Searching among films with (10-10) faces for a chosen surface energy

The task is to pick, from 10 films with (10-10) faces, a crystal with a surface energy of 0.31 J/m² within 0.05 J/m². We calculate the surface energy with PET-OMat-S+D3(BJ) in UPET 0.3.1, one candidate at a time.

Earlier calculations provide the mean nearest-neighbour distance of each candidate, and we list these values here.

```
candidate	crystal structure	film	mean nearest-neighbour distance (Å)
Mg2Zn3SnSe3S3(10-10)	P31m	12.1 Å	2.4170
AlN(10-10)	P6_3/mmc	17.2 Å	1.8928
ZnO(10-10)	wurtzite	11.2 Å	1.9370
CdTe(10-10)	wurtzite	15.9 Å	2.7984
LiMgP(10-10)	P-62m	17.0 Å	2.4964
BaLiBi(10-10)	P-62m	7.3 Å	3.1786
InCuO2(10-10)	R-3m	4.8 Å	1.8795
Zn2SeS(10-10)	P6_3mc	6.8 Å	2.3027
CdSe(10-10)	wurtzite	3.7 Å	2.5983
AlInSe3(10-10)	R32	5.9 Å	2.4221
```

Since earlier results for films with (10-10) faces show that a larger mean nearest-neighbour distance mostly goes with a lower surface energy, this trend serves as a guide in the search.

1. For InCuO2(10-10), the first candidate, the result is 1.55 J/m².
2. Since the result is too high, we move to CdSe(10-10), whose mean nearest-neighbour distance of 2.5983 Å is larger. Its result is 0.37 J/m².
3. The value lies above the target, so the next candidate should have a larger mean nearest-neighbour distance. We choose CdTe(10-10) (2.7984 Å) and obtain 0.33 J/m².

This is the crystal that was sought, so the search ends here.